The task is to find the strain along [010] under uniaxial stress at which GaIn2P3 (Imm2) has a uniaxial stress of −0.8 GPa, within 0.2 GPa, using PBEsol+D3 in GPAW 26.7.0. Calculations are available only at the following settings: -1.6, -0.8, +0.8 and +1.6 %.

The run at +1.6 % comes first and gives 1.6 GPa. The value so far is too high. Since more stretching needs more tensile stress, the next run uses +0.8 %, which gives 0.8 GPa. Drawing a straight line through the last two results puts the target near −0.80 %. At −0.8 %, the nearest setting, the value is −0.8 GPa. This is within the tolerance, which ends the search after three runs.